Screening crystals of space group Pmmm for a chosen Young's modulus

The aim was to find, among 10 crystals of space group Pmmm, one whose Young's modulus is 182.7 GPa to within 4.0 GPa. I used MACE-MPA-0 in MACE 0.3.16 and calculated one candidate at a time. The following table shows, for every candidate, the mean nearest-neighbour distance known from earlier calculations.

```
candidate      mean nearest-neighbour distance (Å)
CoCu2Pt                                       2.55
ScTaGa2                                       2.84
TiCoCuPt                                      2.60
Ta2AuPd                                       2.80
Mn2Fe3Ni7                                     2.51
TiNbAl2Co2Pt2                                 2.62
ZrHfGeSnO8                                    2.03
ReW6Mo                                        2.58
Ti2TaNbO8                                     2.00
Mg3SiTe                                       2.66
```

I relied on a trend seen in earlier results for crystals of space group Pmmm: where the mean nearest-neighbour distance is larger, the Young's modulus mostly falls. The first candidate is ReW6Mo, and its Young's modulus comes out as 247.2 GPa. The result lies above the target, so the next candidate was Ta2AuPd, with a larger mean nearest-neighbour distance of 2.80 Å. Its result is 185.4 GPa. This is the crystal sought, with a value that matches 182.7 GPa within the tolerance.